Selection of a crystal with a target mean nearest-neighbour distance from crystals of space group R-3c

A mean nearest-neighbour distance of 1.72 Å, within 0.04 Å, is the target of this search among 10 crystals of space group R-3c. For each candidate, the mean nearest-neighbour distance is obtained from a separate PBE calculation in Quantum ESPRESSO 7.5.

Known values of the mean atomic mass for the candidates are collected in the table below.

```
candidate,mean atomic mass (u)
CuIrO3,61
NaNO3,17
FeCO3,23
TaAgO3,67
AlCl3,33
AlH3,8
Al5Mo,38
Zr3O,72
YCrO3,38
LuScSe3,91
```

Earlier results for crystals of space group R-3c show that those with a higher mean atomic mass mostly have a larger mean nearest-neighbour distance. This is used to guide the choice of candidates. The calculation of CuIrO3 is carried out first and gives 1.92 Å. This result is above the target, so a crystal with a lower mean atomic mass is taken next: Al5Mo, whose mean atomic mass is 38 u. It gives 2.73 Å. The calculation of Al5Mo does not follow the rule of thumb, as the result moved away from the target. Other factors besides the mean atomic mass are thus involved, and the search continues. A lower mean atomic mass is sought in the next candidate because the last result lies above the target. This leads to AlH3, with 8 u, which gives 1.72 Å. With this result inside the tolerance, the crystal is identified as the one sought, after three runs.